Finding the biaxial strain in the (0001) plane that gives Si3Ge (R3m) a chosen volume per atom

The task is to find the biaxial strain in the (0001) plane at which the volume per atom of Si3Ge (R3m) reaches 19.4 Å³, within 0.1 Å³. We answer this with LDA calculations in CP2K. The available settings are -2, -1, 0, +1 and +2 %. Calculations at any other setting cannot be requested.

At 0 %, the first calculation gives 20.1 Å³. So far the result is too high, and stretching a crystal usually gives it more volume. The search therefore moves to -1 %, on the side that corrects this, and obtains 19.7 Å³. Fitting a straight line to the last two runs places the target at about -1.7 %. We take -2 %, the nearest available setting, which yields 19.4 Å³. The result is within the tolerance, which ends the search.

For reference, all of the runs are collected here in the order they were carried out.

<table>
<tr><th>strain (%)</th><th>volume per atom (Å³)</th></tr>
<tr><td>0</td><td>20.1</td></tr>
<tr><td>-1</td><td>19.7</td></tr>
<tr><td>-2</td><td>19.4</td></tr>
</table>